## Among crystals that contain indium, a crystal with the wanted maximum zone-centre phonon frequency without LO shift

The task is to find, among 11 crystals that contain indium, a crystal with a maximum zone-centre phonon frequency without LO shift of 581.4 cm⁻¹ within 10.0 cm⁻¹. We calculate one candidate after another with PBEsol+D3(BJ), using SIESTA.

Earlier calculations supply the bulk modulus for all candidates, and I list them here.

| candidate | bulk modulus (GPa) |
|---|---|
| GaInS2 (R3m) | 40.93 |
| In3BP4 (P-43m) | 84.98 |
| GaInSb2 (P3m1) | 51.04 |
| AlIn5P6 (P3m1) | 72.62 |
| In2SeS (R3m) | 35.84 |
| InP (zinc blende) | 69.01 |
| In2O3 (R-3c) | 160.04 |
| InAs (wurtzite) | 59.59 |
| InN (wurtzite) | 130.40 |
| GaInSe2 (R3m) | 36.49 |
| InAs (zinc blende) | 61.26 |

To choose the next candidate, I rely on earlier results for crystals that contain indium: those with a higher bulk modulus mostly have a higher maximum zone-centre phonon frequency without LO shift. Our first calculation treats InAs (wurtzite) and gives a maximum zone-centre phonon frequency without LO shift of 223.7 cm⁻¹. Because the result is too low, we move to a higher bulk modulus and choose In2O3 (160.04 GPa). Its result is 587.1 cm⁻¹. That is close enough to 581.4 cm⁻¹, and the search ends with this crystal.